The question considered here is which pressure gives Sb (Pm-3m) a change in volume per atom of −4.1 %, to within 0.5 %. It is answered with LDA calculations carried out in CP2K 2026.2. The set of settings at which calculations were possible is limited to 2, 4, 6 and 8 GPa.

At 2 GPa, the initial run yields −3.1 %. A value that is too high at an extreme setting leaves only one direction open. Accordingly, 6 GPa was examined next, and it gave −7.8 %. The target therefore lies between the results at 2 GPa and 6 GPa, and the next calculation is placed at 4 GPa, between the two. It gives −5.6 %. No setting satisfies the requirement. The target, −4.1 %, falls between the results obtained with the neighbouring settings 2 GPa and 4 GPa, and neither is within the tolerance. Setting 2 GPa comes nearest, with −3.1 %. Interpolating linearly between the two gives approximately 2.8 GPa.